### Finding the biaxial strain in the (100) plane for a target density in Co2SiSn (Imm2)

This search concerns Co2SiSn (Imm2) and its density. The target is 7.484 g/cm³, with a tolerance of 0.010 g/cm³. The setting to vary is the biaxial strain in the (100) plane, and the runs use PBE in VASP. The available settings are limited to -3, -2, -1 and 0 %.

The first setting tried is -3 %. The calculation gives 7.662 g/cm³. At this point the value is too high. The relevant fact is that stretching a crystal usually lowers its density. This points to -2 % as the next setting. The run gives 7.572 g/cm³. A linear estimate from the last two runs puts the target near -1.0 %. The closest setting that can be used is -1 %. The run there gives 7.479 g/cm³. This value is close enough to 7.484 g/cm³. The search ends after three runs.

The runs described above are summarized in the next table. Their order is the order in which they were made.

| strain (%) | density (g/cm³) |
|---|---|
| -3 | 7.662 |
| -2 | 7.572 |
| -1 | 7.479 |